## A target elastic constant C33 among crystals that contain gold

Calculations with PBEsol in GPAW 26.7.0 are used to find which of 11 crystals that contain gold has an elastic constant C33 of 96.19 GPa, within 4.00 GPa. They are made for one candidate at a time. We begin from the formation energy of the candidates, available from earlier calculations and listed below.

| candidate | structure | formation energy (eV/atom) |
|---|---|---|
| AuSn | P4/mmm | -0.070 |
| InAuSn2 | P4/mmm | -0.071 |
| NaAuTe | P6_3/mmc | -0.497 |
| MnZn2Au | P4/mmm | -0.049 |
| InAuPd2 | P-3m1 | -0.210 |
| In3AuP2Te2 | P-4m2 | -0.179 |
| Ag3Au | P4/mmm | -0.031 |
| GaAuTe2 | I-42d | -0.200 |
| AgAuI2 | R3m | -0.190 |
| InAg2Au | P-3m1 | 0.012 |
| AlCd2AuTe4 | I-42m | -0.309 |

For crystals that contain gold, previous results indicate that the formation energy and the elastic constant C33 tend to rise together, those with a higher formation energy mostly having a higher elastic constant C33. We use this to pick candidates. First we calculate AgAuI2, which gives 51.51 GPa. Since the value is too low, the next candidate is InAuSn2, with a higher formation energy of -0.071 eV/atom. Its result is 71.10 GPa. The result lies below the target. We therefore turn to a crystal with a higher formation energy, namely Ag3Au (-0.031 eV/atom), and obtain 156.16 GPa. The two latest results, taken on a straight line, point to a formation energy of roughly -0.059 eV/atom. We choose MnZn2Au, whose formation energy of -0.049 eV/atom is the nearest remaining, and obtain 143.77 GPa. To bring the value down, we move to a lower formation energy and take AuSn, at -0.070 eV/atom. The calculation gives 98.58 GPa. This crystal is therefore the one we were looking for.